We want the pressure at which the minimum direct gap of KAg2PS4 (I-42m) comes to 1.533 eV, give or take 0.060 eV, and we are finding it with PBEsol in VASP 6.6.1. Only 0, 2, 4 and 6 GPa are open to us as settings for the runs.

At 4 GPa, the starting point, the result is 1.169 eV. This falls short of the target, and a single run gives no direction, so we added a run at 0 GPa. The result is 1.701 eV. Drawing a straight line through the last two results puts the target near 1.3 GPa. We ran the closest available setting, 2 GPa, and got 1.401 eV. The search ends without a match. The target of 1.533 eV falls between the results for 0 GPa and 2 GPa, two neighbouring settings, yet both miss the tolerance. 2 GPa comes closest at 1.401 eV, and interpolating linearly puts the target at roughly 1.1 GPa.